## Screening films with (100) faces for a target ionisation energy

This search covers 14 films with (100) faces. The target ionisation energy is 8.5 eV, with a tolerance of 0.1 eV. One candidate at a time is calculated with PBE, using VASP.

The following table lists the band gap of the candidates. Each value is taken from earlier calculations.

```
candidate         crystal structure                    film  band gap (eV)
CsNa2BO3(100)                     –   9 Å, O at the surface            1.6
YClO(100)                    P4/nmm                   5.9 Å            3.5
Ga2SeS2(100)                   Imm2                   3.7 Å            2.5
AlGa2P3(100)                   Imm2                  11.7 Å            1.2
BeO(100)                   P4_2/mnm                  11.6 Å            5.7
Zn3Cd2TeSe4(100)               Imm2                   8.5 Å            1.4
InAlN2(100)                  Pna2_1                   8.6 Å            1.0
K4NaCl5(100)                   C2/m                   6.4 Å            3.0
AlIn2As2N(100)                 Imm2                   7.7 Å            0.2
SiO2(100)                    rutile                  14.8 Å            4.5
Na4AgCl5(100)                  Immm                   6.0 Å            1.5
Ge3Sn2(100)                    C2/m         6.2 Å, H-capped            1.1
Zr2Ti2SeO7(100)                   –  8 Å, Se at the surface            2.5
HfO2(100)                  P4_2/nmc                   7.2 Å            3.8
```

Earlier results for films with (100) faces help here. In them, band gap and ionisation energy mostly increase together. The choice of candidate follows from this.

The first candidate is YClO(100). Its ionisation energy comes out at 6.7 eV. The value lies below the target. So the next candidate should have a larger band gap. We take SiO2(100), whose band gap is 4.5 eV. The result is 8.5 eV. The result lies within the tolerance. So this is the crystal sought.